## Screening point defects in crystals that contain zinc for a target maximum gap near the Fermi level

We have 14 point defects in crystals that contain zinc and want the one whose maximum gap near the Fermi level is 4.5 eV, give or take 0.2 eV. Each candidate is calculated separately with LDA in VASP 6.6.1.

For each candidate, the distance to the site's neighbours is known from earlier work. The table lists them.

```
candidate,crystal structure,defect,mean distance to neighbours (Å)
Mg3Zn5O8,Amm2,10% Ni,1.926
MgZnO2,R-3m,"Ag-doped, cell of 28 atoms",2.232
MgZn3O4,Amm2,"F-doped, cell of 32 atoms",2.148
Mg5ZnO6,Amm2,10% Li,2.053
Mg3Zn2O5,C2/m,"Cu-doped, cell of 30 atoms",2.106
Zn2SeS,P3m1,25% P,2.337
ZnAl2O4,spinel,"Mg-doped, cell of 28 atoms",1.929
Zn4SeS3,P3m1,"P-doped, cell of 32 atoms",2.275
Zn4CdSe2S3,R3m,"As-doped, cell of 30 atoms",2.361
ZnSnP2,I-42d,"Au-doped, cell of 32 atoms",2.384
Zn5Cd3S8,P3m1,12.5% Cl,2.526
MgZnSi2O6,R3,"Ge-doped, cell of 40 atoms",1.884
ZnCdSe2,R3m,"Hg-doped, cell of 28 atoms",2.644
ZnGeP2,I-42d,"Al-doped, cell of 32 atoms",2.337
```

A rule of thumb from earlier work on point defects in crystals that contain zinc: where the distance to the site's neighbours is larger, the maximum gap near the Fermi level is mostly smaller. This guides the choice here.

The calculation for Hg-doped ZnCdSe2, the first candidate, gives 0.5 eV. To bring the value up, the next candidate needs a smaller distance to the site's neighbours. That is Mg5ZnO6 with 10% Li, with 2.053 Å, which gives 2.8 eV. That is too low, so the next candidate should have a smaller distance to the site's neighbours: Ge-doped MgZnSi2O6, with 1.884 Å. It gives 4.5 eV. So this crystal is the one, found after three runs.